To find which of 11 films that contain aluminium has an ionisation energy of 5.50 eV within 0.05 eV, I calculated the candidates one by one using SIESTA at the WC level. I took the structures from an earlier relaxation with PBEsol.

The band gap of each candidate is known from earlier calculations and is listed in the following table.

```
candidate         crystal structure    film  band gap (eV)
Al3Ga2InAs6(010)                 Cm  12.2 Å           0.93
AlB2N3(100)                   I-4m2   6.8 Å           1.42
AlIn2As3(010)                  Imm2   6.3 Å           0.43
Ga3AlAs4(11-20)                P3m1  10.0 Å           1.31
AlHO2(010)                     Pnma   4.3 Å           3.86
Al5GaN6(10-10)                 P31m  14.1 Å           3.04
Al5As3P2(100)                 I-4m2   7.9 Å           1.11
Al2TeC(11-20)                   R3m   9.1 Å           0.40
AlGaPN(11-20)                  P3m1   3.5 Å           2.46
Al4C3(11-20)                   R-3m   6.7 Å           1.41
AlGaSbAs(11-20)                P3m1   6.3 Å           0.48
```

Earlier results for films that contain aluminium show that those with a larger band gap mostly have a higher ionisation energy, and I used this to guide the choice. A first calculation for Ga3AlAs4(11-20) gave 5.16 eV. As the result was below the target, the next candidate needed a larger band gap. AlB2N3(100), with 1.42 eV, gave 5.44 eV. This is too low, so I turned to a crystal with a larger band gap: AlGaPN(11-20), whose band gap is 2.46 eV. It gave 5.51 eV. This crystal is the one that was sought, and the search ended after three runs.